I wanted to find out which of 8 crystals that contain carbon had a minimum direct gap of 3.0 eV, within 0.1 eV. The candidates were calculated one at a time with vdW-DF-C09 in SIESTA 5.4.2. The atomic positions and cell shapes came from an earlier relaxation with PBEsol. For all candidates, the mean atomic mass was already available, as shown in the table.

```
candidate,structure,mean atomic mass (u)
TiSi6C7,R3m,21.46
SiC,P6_3mc,20.05
KCSN,Pbcm,24.29
Si4SnC5,P3m1,29.11
SnC,P6_3mc,65.36
NbInC2,P6_3mc,57.94
LiHC2O2,P-1,10.66
SiC,R3m,20.05
```

Among crystals that contain carbon, a higher mean atomic mass had mostly come with a smaller minimum direct gap in earlier results, so this trend was followed when picking candidates.

The first calculation was for NbInC2, and the result was 0.9 eV. Since the result was below the target, I moved to a lower mean atomic mass and took TiSi6C7 (21.46 u). This gave 1.4 eV. Because the result was too low, the search turned to a lower mean atomic mass. LiHC2O2, with a mean atomic mass of 10.66 u, gave 3.2 eV. Since the result was above the target, I moved to a higher mean atomic mass and took SiC (P6_3mc) (20.05 u). This gave 3.1 eV. Since this was close enough to 3.0 eV, this crystal was the one looked for and the search ended after four runs.